The task is to find the pressure at which the lattice parameter a of PdTe2 (CdI2 type) reaches 4.003 Å, within 0.004 Å. Calculations with PET-MAD-S 1.6 in UPET answer this. Calculations are available only at 0, 1.5, 3 and 6 GPa.

Run 1 is at 0 GPa and gives 4.086 Å. A result that is too high calls for a change of setting. The change is chosen because pressure usually shortens the lattice parameters. 1.5 GPa is taken next. It yields 4.064 Å. The last two runs define a straight line. It meets the target at about 5.7 GPa. The next run is at 6 GPa, the nearest available setting, and gives 4.004 Å. The result matches the target of 4.003 Å within the tolerance. No further run is needed.